Calculations with r2SCAN in the unnamed code determine at which thickness of a film with (11-20) faces the surface energy of Ta2AsP (P-6m2) reaches 2.11 J/m² within 0.01 J/m². Computations were restricted to 5, 6.6, 8.3 and 10 Å.

The calculation at 10 Å comes first and gives 2.39 J/m².

With the first run at an end of the range and its value too high, the remaining candidates all lie on one side. 6.6 Å comes next and yields 2.30 J/m².

Continuing in the same direction to 5 Å gives 2.11 J/m², as the last step was not large enough.

The target of 2.11 J/m² is thus met within tolerance, after three runs.

The following table collects all runs from the preceding description, in the order in which they were made.

| thickness (Å) | surface energy (J/m²) |
|---|---|
| 10 | 2.39 |
| 6.6 | 2.30 |
| 5 | 2.11 |